Finding a suitable ionisation energy among films that contain sodium

The aim is to find, among 10 films that contain sodium, a crystal whose ionisation energy is 5.29 eV to within 0.10 eV. Candidates were calculated one after another using HSE06 in VASP. Structural relaxation was carried out beforehand with PBEsol, and the resulting structures were used without further change. The following table lists the band gap of each candidate, taken from earlier calculations.

| candidate | crystal structure | film | band gap (eV) |
|---|---|---|---|
| Na3Li2Zn5Sb5(100) | – | 11 Å, Li at the surface | 0.8 |
| NaAlO2(11-20) | R-3m | 8.6 Å | 4.5 |
| NaLi9O5(311) | – | 14 Å, Na at the surface | 2.4 |
| NaHO(010) | P2_1/m | 10.1 Å | 4.0 |
| NaNO2(100) | Imm2 | 8.9 Å | 4.2 |
| Na2LiBi(10-10) | – | 9 Å, Li at the surface | 0.3 |
| KNa2Cl3(010) | Immm | 14.8 Å | 6.2 |
| Na6BiSb(11-20) | P-6m2 | 13.4 Å | 0.5 |
| NaInSe2(11-20) | R-3m | 7.9 Å | 2.8 |
| Na3Bi(0001) | P6_3/mmc | 4.8 Å | 0.6 |

The selection is guided by earlier results for films that contain sodium: in these, a larger band gap mostly goes with a higher ionisation energy.

Starting with NaNO2(100), the result is 6.67 eV.

To lower the result, a candidate with a smaller band gap is needed. NaLi9O5(311), at 2.4 eV, gives 3.48 eV.

The value lies below the target. NaHO(010), whose band gap is larger at 4.0 eV, is therefore calculated next and gives 5.29 eV.

Since the value is within the tolerance, this crystal is identified as the one sought, and no further candidates need to be examined.